At which biaxial strain in the (10-10) plane does the volume per atom of Na2BrCl (R-3m) reach 23.56 Å³, within 0.04 Å³? We answer this with a series of PBE+D3(BJ) calculations in SIESTA. Runs were possible at -1, 0, +1 and +2 % and at no other settings, which limits the question to these points.

At +1 %, the initial run gives 24.12 Å³. The value so far was too high. Because stretching a crystal usually gives it more volume, the next run used −1 %, which gave 23.54 Å³.

The value is therefore acceptable, and the search concludes after two runs in total. Interpolated between the calculated settings, the point giving exactly 23.56 Å³ lies at about −0.93 %.